Among crystals that contain platinum, one crystal with the wanted formation energy

One at a time, 13 crystals that contain platinum are examined with PBE in Quantum ESPRESSO to find a crystal whose formation energy comes to 0.189 eV/atom, within 0.020 eV/atom.

Earlier calculations provide the mean nearest-neighbour distance of each candidate, as listed below.

```
candidate       structure  mean nearest-neighbour distance (Å)
PtRu2W            Heusler                               2.6897
CuPtSb       half-Heusler                               2.6633
Na2PtH4            I4/mmm                               1.9027
CoNiPtRu             Pmmm                               2.5991
Fe2CoPt              Pmm2                               2.4771
NiPtSiGe           P2_1/m                               2.3592
ZrPtSiGe           Pmn2_1                               2.5680
Fe12Pt2SiGe        I4/mmm                               2.5218
AlCuPt2              P3m1                               2.5837
FeNi2Pt              P3m1                               2.5294
NiPt              WC type                               2.6441
VPtSi        half-Heusler                               2.5183
NiPtSi2              P4mm                               2.3704
```

In crystals that contain platinum, as earlier calculations show, a larger mean nearest-neighbour distance mostly coincides with a higher formation energy. The search takes this tendency as its guide.

The first calculation, for NiPtSiGe, yields −0.496 eV/atom. With the value below the target, PtRu2W is chosen for its larger mean nearest-neighbour distance of 2.6897 Å. Its result is 0.191 eV/atom. The result identifies this crystal as the one sought, which concludes the search.